## Search among films that contain oxygen for a set electron affinity

Using VASP with r2SCAN, we calculate the electron affinity of 16 films that contain oxygen one by one until one comes to 3.66 eV, within 0.10 eV. All crystals entered the calculations in structures previously relaxed with PBE. For each candidate, the band gap is known from earlier calculations and is shown below.

| candidate | crystal structure | film | band gap (eV) |
|---|---|---|---|
| SiCO4(110) | C222_1 | 4.5 Å | 7.15 |
| Sr2MgWO6(100) | I4/m | 8.4 Å | 2.12 |
| AlAgO2(11-20) | R-3m | 8.7 Å | 1.77 |
| HfTa2O6(10-10) | P-3m1 | 6.3 Å | 0.19 |
| ZnO(10-10) | wurtzite | 8.5 Å | 1.38 |
| HfGeO4(001) | I4_1/a | 7.9 Å | 4.00 |
| Li2NbBiO6(11-20) | R-3 | 10.5 Å | 1.06 |
| Bi2SO2(101) | I4/mmm | 11.1 Å | 2.07 |
| ZrTiO4(010) | P2_12_12 | 5.1 Å | 3.32 |
| NbAlO4(010) | Cmmm | 13.2 Å | 2.06 |
| PbSbAsO6(11-20) | P312 | 7.8 Å | 2.91 |
| Rh2O3(0001) | R-3c | 9.3 Å | 0.69 |
| Y2Te2O(11-20) | P-6m2 | 6.0 Å | 1.02 |
| BaMgC2O6(11-20) | R-3m | 10.2 Å | 4.42 |
| NaLaSeO(11-20) | R3m | 12.0 Å | 2.22 |
| ScAlO3(100) | C2/m | 12.5 Å | 4.74 |

In earlier results for films that contain oxygen, the band gap and the electron affinity mostly moved in opposite directions, with a larger band gap matching a smaller electron affinity. This informs which candidate comes next.

First, NbAlO4(010): the result is 5.36 eV. This is too high, so the next candidate has a larger band gap: BaMgC2O6(11-20), with 4.42 eV. It gives 2.39 eV. From the last two results, a linear estimate points to a band gap of roughly 3.41 eV. Among those left, ZrTiO4(010) is closest with 3.32 eV. It returns 3.71 eV. This crystal falls within the tolerance and is therefore the match. The search took three runs.